# Finding the pressure that gives YTaO4 (P-4m2) a chosen density

In this example we search for a value of the pressure. At that value, the density of YTaO4 (P-4m2) should be 8.24 g/cm³, give or take 0.02 g/cm³. We use r2SCAN+SOC in the unnamed code for every run. Only the following settings can be chosen for a run: 0, 3, 6 and 9 GPa.

First we try 0 GPa. We obtain 8.11 g/cm³.

The current value is too low. Here the physics helps, since pressure raises the density. The next setting is therefore 6 GPa. It gives 8.36 g/cm³.

A straight line through the two latest points crosses the target at roughly 3.1 GPa. So we go to 3 GPa, the nearest setting. This gives 8.24 g/cm³.

We have hit the target within the tolerance. The search is over.